A scan over the thickness of a film with (110) faces to reach a wanted electron affinity for YPO4 (I4_1/amd)

Our aim is an electron affinity of 1.68 eV for YPO4 (I4_1/amd), within 0.02 eV. The setting to vary is the thickness of a film with (110) faces, and each run is a PBE0 calculation in the unnamed code. The crystal structures were relaxed beforehand with r2SCAN. Runs can be done at 4.9, 7.3, 9.7 and 12.2 Å, but not at any setting in between or beyond.

At 9.7 Å, the first result is 1.73 eV. The value is above the target, but one run alone cannot tell us which way to move. A second run at 7.3 Å gives 1.82 eV. The direction was wrong. Going to the other side, at 12.2 Å, gives 1.68 eV. That is close enough to the target of 1.68 eV, so the search ends after three runs.